Which of 16 crystals that contain silver has an elastic constant C13 of 128.4 GPa, within 4.0 GPa? The elastic constant C13 is calculated for one candidate at a time with PET-OMat-S in UPET.

Earlier calculations give the formation energy of each candidate:

| candidate | structure | formation energy (eV/atom) |
|---|---|---|
| InAgSeS | R-3m | -0.3391 |
| Cd3CoNi3Ag | P4mm | 0.2025 |
| TiAgGe | I4/mmm | -0.2519 |
| SrCoAgAs2 | P4/nmm | -0.5492 |
| La2CuAg | P4/mmm | -0.1977 |
| V2AgSb3 | P-4m2 | 0.0894 |
| CuAg2Ru | P3m1 | 0.2750 |
| LiAg2PS4 | I-42m | -0.4391 |
| LiIn2AgS4 | I-4 | -0.7033 |
| CoCu2Ag | P3m1 | 0.2241 |
| CdCuAgSiSe4 | I-4 | -0.3674 |
| Al4Ni2AgIr | P4/mmm | -0.5163 |
| GaAg3Pd3Sb | R3m | -0.1415 |
| Cd3Cu7Ag2 | P-4m2 | 0.0722 |
| NiAgIr2 | P3m1 | 0.2249 |
| Mn6AlAgC2 | P4/mmm | -0.0976 |

Earlier results for crystals that contain silver show that those with a higher formation energy mostly have a higher elastic constant C13. This guides the choice among the candidates.

The first candidate is CdCuAgSiSe4, with an elastic constant C13 of 44.9 GPa. Since the value falls short of the target, NiAgIr2 follows, with a higher formation energy of 0.2249 eV/atom. It yields 126.8 GPa. Its value matches the target of 128.4 GPa within the tolerance, so this is the crystal the search looked for.